The volume per atom of Zn2SeS (Pmn2_1) should come to 21.15 Å³ (tolerance 0.03 Å³). The biaxial strain in the (010) plane is varied, and each setting is calculated with r2SCAN in GPAW 26.7.0. Runs can be done only at -0.8, 0, +0.8 and +1.6 %.

The first setting tried is 0 %, which gives 20.95 Å³.

So far the value is too low. Known from physics: stretching a crystal usually gives it more volume. Next run uses +1.6 % and gives 21.36 Å³.

On a linear estimate the target lies at about +0.78 %. The closest setting that can be run is +0.8 %: 21.15 Å³.

That is within the tolerance of the target, so the search stops here.